The task: find the pressure at which AlP (zinc blende) has an isotopically pure lattice thermal conductivity at 300 K of 127 W/(m K), to within 1 W/(m K). Each run is a PET-MAD-S 1.6 calculation in UPET. Keep in mind that runs can be done at 0, 1.5, 3 and 6 GPa and nowhere in between.

The search begins at 0 GPa, which gives 116 W/(m K).

The first result, taken at an end of the range, was too low. That leaves settings on one side only, so we go on with 3 GPa, which yields 127 W/(m K). That is close enough to 127 W/(m K), so we stop.